# Search among crystals that contain germanium for a specified value of the effective electron mass

Calculations with PBEsol in CP2K are used to find, among 14 crystals that contain germanium, a crystal whose effective electron mass equals 0.394 mₑ to within 0.020 mₑ. Only one candidate is calculated at a time. All calculations were performed on structures previously relaxed with PBE.

The minimum direct gap of each candidate, known from earlier calculations, is listed in the following table.

```
candidate,structure,minimum direct gap (eV)
SiGe5N8,F-43m,1.8
Ge3N4,P31c,2.1
Si2GeO6,C2,4.7
HfGeO4,I4_1md,1.7
Si2GePbO8,Pm,0.8
YInSiGeO7,P1,3.0
ZnGeSn2O4,Cm,1.7
Ge2Sn3O10,Cmmm,0.5
Si13Ge3,Cm,0.9
HfSi2GeO8,Pm,1.9
HfSiGeO6,P2,4.4
Hf2SiGeO8,I-4,4.5
ZrSiGeO6,P2,4.5
MgZnGe2O6,R3,2.6
```

Candidates were chosen with reference to earlier results for crystals that contain germanium, which show that a larger minimum direct gap mostly goes with a larger effective electron mass.

The search is started with HfSiGeO6, which gives 0.661 mₑ.

Since the value is too high, the search moves to a smaller minimum direct gap. For YInSiGeO7, with 3.0 eV, 0.390 mₑ is obtained.

This crystal is thus the one sought, and no further candidates were calculated. In total, two runs were made.